**Biaxial strain in the (001) plane and the volume per atom of SrTiO3 (I4/mcm)**

This section determines, by LDA calculations in SIESTA 5.4.2, the biaxial strain in the (001) plane for which the volume per atom of SrTiO3 (I4/mcm) is 11.352 Å³, within 0.020 Å³. Calculations can be carried out only at the following settings: -3, -2, -1 and 0 %.

The first run, at 0 %, gives 11.505 Å³. At this stage the result was too high. It is known that stretching a crystal usually gives it more volume. Accordingly, the search moved to -2 %, where the calculated value was 11.217 Å³. A straight line through the last two runs reaches the target at about -1.1 %. The nearest available setting, -1 %, gives 11.358 Å³. This satisfies the tolerance. In total the search comprised three runs.